At what pressure does GaInO3 (I4/mcm) reach a lattice parameter a of 5.35 Å, to within 0.01 Å? I run PBE calculations in VASP 6.6.1 to answer that. The available runs cover 0, 3, 6, 9 and 12 GPa, with nothing in between.

Starting at 3 GPa, I get a value of 5.49 Å.

The value so far is too high. Since pressure usually shortens the lattice parameters, I move to 9 GPa, which gives 5.39 Å.

The linear estimate from the last two runs puts the target at about 11.4 GPa. At 12 GPa, the closest setting I can use, the value is 5.35 Å.

This meets the target 5.35 Å within the tolerance, so no further runs are needed.